The aim here is to find the biaxial strain in the (001) plane at which Si3Ge2Sn (Imm2) has a density of 4.039 g/cm³, to within 0.010 g/cm³. The runs were done with r2SCAN in GPAW. Calculations are available only at the following settings: -2.4, -1.2, 0, +1.2 and +2.4 %.

The search begins at 0 %, which gives 4.154 g/cm³.

The value so far is too high. Since stretching a crystal usually lowers its density, the next setting to try is +1.2 %, which gives 4.093 g/cm³.

From the last two runs, a linear estimate places the target at about +2.3 %. At +2.4 %, the closest available setting, the result is 4.035 g/cm³.

That is close enough to the target of 4.039 g/cm³, and the search ends.